# Finding a target formation energy among crystals that contain lead

We are looking among 11 crystals that contain lead for one with a formation energy of -0.909 eV/atom, give or take 0.080 eV/atom. Candidates are calculated one by one with PBEsol in GPAW 26.7.0. The volume per atom for each candidate is already known from earlier calculations:

| candidate | volume per atom (Å³) |
|---|---|
| CdPbSb4O12 (P-31m) | 13.67 |
| MgPbS2 (P4/mmm) | 22.16 |
| Cd2Pb3TeSe4 (Cm) | 26.77 |
| Zr5ZnPb3 (P6_3/mcm) | 21.29 |
| Sn2Pb2SeS3 (Pm) | 25.21 |
| Pb4Se3S (P4/mmm) | 27.66 |
| Pb4TeSe3 (Cmmm) | 29.50 |
| TiPbSeO2 (P4mm) | 17.40 |
| HgPb2S3 (P3m1) | 30.71 |
| Ti4Pb2Cl2O9 (C2/m) | 14.48 |
| ZrHfTiPb3O9 (P3m1) | 13.62 |

Among crystals that contain lead, those with a larger volume per atom mostly have a higher formation energy as well, judging by earlier results. That shapes which candidate we try.

First up is Ti4Pb2Cl2O9, with a formation energy of -2.469 eV/atom.

The result is below target, so a larger volume per atom is called for. Cd2Pb3TeSe4 has 26.77 Å³ and comes out at -0.447 eV/atom.

From the last two runs, a linear estimate suggests a volume per atom near 23.96 Å³. Sn2Pb2SeS3 is closest among the rest at 25.21 Å³, and it comes out at -0.498 eV/atom.

That is too high, so we move to a crystal with a smaller volume per atom: MgPbS2, at 22.16 Å³. It gives -0.868 eV/atom.

The search is done, since this crystal is the match. Total: four runs.